Identifying one of the crystals that contain silicon with a specified mean nearest-neighbour distance

The task is to find which of 14 crystals that contain silicon has a mean nearest-neighbour distance of 1.598 Å, within 0.040 Å. The mean nearest-neighbour distance is calculated for one candidate at a time with MACE-MPA-0 in MACE. The mean atomic mass is already known for every candidate and is listed below.

```
candidate      structure  mean atomic mass (u)
SiGePb                Cm                102.64
MgSi2B2             Pnnm                 20.42
HfSiGeSnO8            Cm                 43.83
Mo5Si3            I4/mcm                 70.50
Pt2SiGe           Pmn2_1                122.72
SiO2                Pccn                 20.03
Hf2TiMoSi4          Pmm2                 76.64
SnSiO3               R32                 38.96
SiGe7Sn2             R3m                 77.39
Y2AlSi2             Immm                 52.19
MgCdSi4Sn2O12         C2                 33.92
Cs4Si2As3P            Cm                 84.35
Si5GeC6             P3m1                 23.76
TaSiP             P4/nmm                 80.00
```

In earlier work on crystals that contain silicon, crystals with a higher mean atomic mass have mostly shown a larger mean nearest-neighbour distance. The next candidate is chosen with this in mind.

The first calculation, for SiGePb, yielded 2.510 Å.

Too high. Following the rule of thumb, Si5GeC6 was chosen next for its lower mean atomic mass of 23.76 u, and it gave 1.905 Å.

The value lies above the target. The next calculation was for SiO2, which has a lower mean atomic mass (20.03 u), and the result was 1.622 Å.

The result matches the target of 1.598 Å, so this is the crystal that was looked for. The search took three runs.